The aim is to find, among 12 crystals that contain magnesium, one whose minimum direct gap is 1.113 eV to within 0.200 eV. Each candidate is calculated in turn with PBEsol, using CP2K. We took structures that had already been relaxed with r2SCAN. Below is the mean atomic mass for all candidates, known before the search starts.

```
candidate   structure  mean atomic mass (u)
LaYMgO4          Aem2                  45.2
MgZn2O3          Imm2                  33.8
MgNb2S4          Pnnm                  48.3
LaLuMgO4         Aem2                  57.5
MgHfAl2O6      P4/mmm                  35.3
Mg2ScTaO6      P4/mmm                  37.1
MgHfAl2O6       P-3m1                  35.3
Li2MgC2O6         R-3                  14.4
MgZn4Te5        I-4m2                  92.4
Mg2Sc3AlO8       R-3m                  24.2
NaLiMg2F6        Amm2                  19.3
Sr2MgTeO6       Fm-3m                  42.3
```

Past results for crystals that contain magnesium point the way: a higher mean atomic mass has mostly come with a smaller minimum direct gap, and the choice follows from that. The search begins with LaYMgO4. Its minimum direct gap is 3.813 eV. Being too high, this points towards a higher mean atomic mass. The candidate LaLuMgO4, with a mean atomic mass of 57.5 u, gives 3.895 eV. The step to LaLuMgO4 went against expectations and away from the target. The mean atomic mass alone does not decide the outcome, and we continue from here. Being too high, this points towards a higher mean atomic mass. The candidate MgZn4Te5, with a mean atomic mass of 92.4 u, gives 1.186 eV. This crystal meets the requirement, which finishes the search after three runs.